# Which of the crystals of space group P4/mmm that contain palladium has the wanted maximum atomic spin moment

This exercise looks for a maximum atomic spin moment of 3.329 μB, within 0.100 μB, among 13 crystals of space group P4/mmm that contain palladium. Candidates are run one after the other with PBEsol in GPAW. Known values of the density of states near the Fermi level from earlier calculations are given for all candidates in the table below.

| candidate | DOS within 0.2 eV of the Fermi level (states/eV per atom) |
|---|---|
| FePd | 0.632 |
| Fe5Co2PdPt2 | 0.740 |
| Ni6PdPt | 1.574 |
| TiCu2Pd | 1.455 |
| Fe2CoPd5 | 0.691 |
| Mn5Co4Pd | 0.803 |
| BaMnPd2 | 0.484 |
| Mn2CoPd | 0.616 |
| MnFe6Pd | 1.161 |
| MnCoPd6 | 1.160 |
| FePdPt2 | 1.104 |
| Fe5Co2Ni2Pd | 1.107 |
| FeNi5PdRe | 1.340 |

For crystals of space group P4/mmm that contain palladium, earlier results link a higher density of states near the Fermi level to a smaller maximum atomic spin moment in most cases. The choice of candidates follows this rule.

The search begins with Fe5Co2PdPt2, which gives 2.845 μB. We need a higher value and therefore a lower density of states near the Fermi level. The next candidate, Mn2CoPd (0.616 states/eV per atom), yields 3.335 μB. The search ends with this crystal, which meets the target after two runs.